I want to find the biaxial strain in the (0001) plane at which WMoSe4 (P-6m2) has a band gap of 1.099 eV, within 0.008 eV. For this, I run GLLB-SC calculations in GPAW. Before these calculations, I had relaxed the crystal structures with PBE+D3(BJ). I can run the calculations only at the following settings: -1, 0, +1 and +2 %.

Run 1 is at 0 %. It gives 1.232 eV. This is too high. With only one run, I cannot tell which way to go, so I try +1 % next. It gives 1.210 eV. Moving in the same direction, I run next at +2 % and obtain 1.098 eV. With this the target is met, and I close the search after three runs. Interpolating the results, exactly 1.099 eV corresponds to about +1.99 %.